Which of 10 crystals of space group Cm has an effective hole mass of 4.260 mₑ within 0.200 mₑ? To answer this, candidates were calculated one after another using LDA as implemented in VASP. All calculations used structures that had been relaxed beforehand with PBE.

The table below gives the minimum direct gap of each candidate, taken from earlier calculations.

| candidate | minimum direct gap (eV) |
|---|---|
| Al3GaO6 | 3.60 |
| Al2AsP | 1.69 |
| Zn3CdSeS3 | 1.21 |
| Ga6AsP5 | 0.88 |
| Si7Ge3 | 0.78 |
| TiSiN2O | 1.94 |
| ZrSiN2O | 2.62 |
| Al3InO6 | 2.52 |
| Si7Ge8Sn | 0.31 |
| HfSiN2O | 2.92 |

The choice of the next candidate draws on earlier results for crystals of space group Cm, in which a larger minimum direct gap was mostly accompanied by a larger effective hole mass.

The first calculation, for Si7Ge8Sn, yields an effective hole mass of 0.103 mₑ.

The result is under the target, so we moved to ZrSiN2O, a crystal with a larger minimum direct gap (2.62 eV). Its value is 1.360 mₑ.

Being below the target, this result points to a larger minimum direct gap. Al3GaO6, with 3.60 eV, was therefore calculated next and gives 4.276 mₑ.

This is the crystal sought, identified after three runs.